Which of 11 crystals of space group P3m1 that contain nitrogen has an elastic constant C12 of 62 GPa, within 8 GPa? To find out, the elastic constant C12 was calculated for one candidate after another with MACE-MPA-0 in MACE 0.3.16. For each of the candidates, the formation energy is known from previous calculations. These values are given below.

```
candidate   formation energy (eV/atom)
GaIn2As2N                      −0.0353
GaInSbN                         0.0741
CrMoN2                         −0.4202
HfTiN2                         −1.7874
TiWN                           −0.8102
ScAlAsN                        −1.0358
HfWCN                          −0.5440
Ti2SnCN2                       −0.5921
Al2Ga4As5N                     −0.2708
Al3Ga2BN6                      −0.9174
Cr2AlWN4                       −0.5515
```

The choice of candidates was guided by earlier results for crystals of space group P3m1 that contain nitrogen, in which a higher formation energy is mostly accompanied by a lower elastic constant C12.

The calculation for Al3Ga2BN6, the first candidate, gives 264 GPa.

As this is too high, a crystal with a higher formation energy was needed, and GaInSbN, at 0.0741 eV/atom, gives 41 GPa.

Based on a straight line through the last two results, the formation energy needed is about −0.0193 eV/atom. The closest remaining candidate is GaIn2As2N (−0.0353 eV/atom), giving 44 GPa.

The value is below the target, so the next candidate has a lower formation energy. This is Al2Ga4As5N (−0.2708 eV/atom), which gives 65 GPa.

This is within the tolerance, so this crystal is the one that was being looked for.